# Searching crystals of space group R3m that contain phosphorus for a chosen minimum direct gap

Which of 11 crystals of space group R3m that contain phosphorus has a minimum direct gap of 2.1 eV, within 0.1 eV? We calculate the minimum direct gap for one candidate at a time, with HSEsol in VASP. Before these calculations, all structures had been relaxed with r2SCAN. We start from the mean atomic mass, which is known for all candidates:

\begin{tabular}{lr}
\hline
candidate & mean atomic mass (u) \\
\hline
Ga5SbAs2P2 & 68.22 \\
In2AsP & 83.88 \\
B5SbAs2P2 & 38.76 \\
AlGa2In2P5 & 55.09 \\
Al5SbAs2P2 & 46.85 \\
GaBP2 & 35.62 \\
AlGa4P5 & 46.07 \\
Ga2AsP & 61.34 \\
Al2B3P5 & 24.13 \\
Al3In2P5 & 46.55 \\
In5As4P & 90.48 \\
\hline
\end{tabular}

We choose the next candidate with a rule from earlier results. For crystals of space group R3m that contain phosphorus, the minimum direct gap is mostly smaller when the mean atomic mass is higher.

1. The search begins with In2AsP, which gives 0.7 eV.
2. This is too low. So we pick a crystal with a lower mean atomic mass: Al5SbAs2P2, with 46.85 u. It gives 1.4 eV.
3. The result is too low. A crystal with a lower mean atomic mass should help. We choose Al2B3P5, at 24.13 u, and get 2.1 eV.

It is within the tolerance, so the search ends with this crystal.